**Selecting from crystals of space group I-42m by maximum zone-centre phonon frequency without LO shift**

Candidates from 11 crystals of space group I-42m are calculated one by one with MACE-MPA-0 in MACE until one has a maximum zone-centre phonon frequency without LO shift of 325.63 cm⁻¹ within 10.00 cm⁻¹. Values of bulk modulus for all candidates, taken from earlier calculations, are as follows.

```
candidate   bulk modulus (GPa)
Ca2AlAgTe4                32.3
Mn2InCuTe4                40.2
NiSn3P4                   67.9
Mg2AlAgS4                 58.4
Re3P                     372.3
In2CdGeBi4                31.5
ZrZnCu2Se4                55.9
Zn2AgBO4                 145.2
Al4As3P                   88.6
LiMn2InTe4                30.4
Cu3BiTe4                  40.0
```

The choice uses the trend found earlier for crystals of space group I-42m: a higher bulk modulus mostly comes with a higher maximum zone-centre phonon frequency without LO shift. The search begins with Al4As3P, with a maximum zone-centre phonon frequency without LO shift of 380.11 cm⁻¹. Too high. The next candidate has a lower bulk modulus: Mg2AlAgS4, at 58.4 GPa, gives 407.48 cm⁻¹. The result for Mg2AlAgS4 runs against the rule of thumb and lies further from the target, so more than the bulk modulus matters. We continue. Since the result is too high, we turn to a lower bulk modulus and take LiMn2InTe4 (30.4 GPa). It gives 331.36 cm⁻¹. The search therefore ends here, with this crystal as the one sought.